## Tuning the lattice parameter a of ScNiSb (half-Heusler) by pressure

The aim is to find the pressure at which the lattice parameter a of ScNiSb (half-Heusler) reaches 5.89 Å, within 0.01 Å. This is determined with PBEsol calculations in VASP 6.6.1. Runs are available at 0, 2.5, 5, 7.5 and 10 GPa and at no intermediate or further settings.

The first run, at 0 GPa, gives 6.04 Å. Because pressure usually shortens the lattice parameters, a value that is too high indicates which side to search. The next setting was 5 GPa, and the result was 5.96 Å. A linear estimate based on the last two runs gives 9.4 GPa. This is rounded to the nearest available setting, 10 GPa, which gives 5.89 Å. This is sufficiently close to the target of 5.89 Å, so the search ends after three runs.